We seek the share of S replaced by Te for which the calculated bulk modulus of WS2 (P6_3/mmc) equals 42.7 GPa within 0.4 GPa. All runs use r2SCAN+rVV10 in the unnamed code. The admissible settings are 0, 37.5, 62.5, 75 and 100 %, and no values between them are computed.

The search starts at 62.5 %. The result there is 44.0 GPa.

The value is too high. To learn which way it moves, a second run is made at 37.5 %, and the result is 48.9 GPa.

A linear estimate gives about 69 %. The next run uses the nearest available setting, 75 %, and yields 41.9 GPa.

No setting meets the target. The target of 42.7 GPa lies between the results for 62.5 % and 75 %, which are neighbouring settings, but neither result is within the tolerance. The closest is 75 %, with 41.9 GPa. A straight line between the two results reaches 42.7 GPa at about 70 %.